# Volume per atom of MgZnPI (P3m1) as a function of pressure

For MgZnPI (P3m1), we look for the pressure at which the volume per atom equals 27.60 Å³ within a tolerance of 0.30 Å³. The answer is found by running PBEsol calculations in VASP 6.6.1 at several settings. Calculations in this data set can be run only at 0, 2, 4 and 8 GPa, and no intermediate settings are available.

Starting at 8 GPa, the value obtained is 22.70 Å³.

The result up to here was too low. Given that pressure lowers the volume per atom, the appropriate next setting was 4 GPa, and it gave 24.88 Å³.

Drawing a straight line through the two most recent results puts the target at about -1.0 GPa. The closest setting that can be used is 0 GPa, which gives 27.79 Å³.

With this the search was complete, since the result is within the tolerance.